Which of 10 crystals that contain vanadium has an elastic constant C13 of 92.1 GPa, within 4.0 GPa? To find out, we calculate the elastic constant C13 of one candidate after another with PBE in GPAW.

The following table lists the volume per atom of each candidate, taken from earlier calculations.

```
candidate        volume per atom (Å³)
VMoC2 (P4/mmm)                    9.8
CaV2As2 (P-3m1)                  19.7
NbVC (P3m1)                      12.6
VAl3 (I4/mmm)                    14.8
VGaC2 (P6_3mc)                   12.5
ZrVC2 (P4/mmm)                   11.1
Ta2VC3 (P-3m1)                   10.5
VB2 (P6/mmm)                      7.9
TiVC2 (P4/mmm)                    9.6
NbVC2 (P4/mmm)                   10.3
```

In earlier results for crystals that contain vanadium, crystals with a larger volume per atom were mostly found to have a lower elastic constant C13. This is taken into account when selecting the next candidate. The first candidate is CaV2As2, and its elastic constant C13 comes out as 46.3 GPa. This is too low, so a crystal with a smaller volume per atom is next: VAl3, whose volume per atom is 14.8 Å³. It gives 47.4 GPa. To bring the value up, we go to a smaller volume per atom. The candidate ZrVC2, at 11.1 Å³, gives 105.0 GPa. A straight line through the last two results places the target at a volume per atom of about 11.9 Å³. The closest remaining candidate is VGaC2 (12.5 Å³), which gives 92.0 GPa. It matches the target of 92.1 GPa within the tolerance, and the search stops after four runs.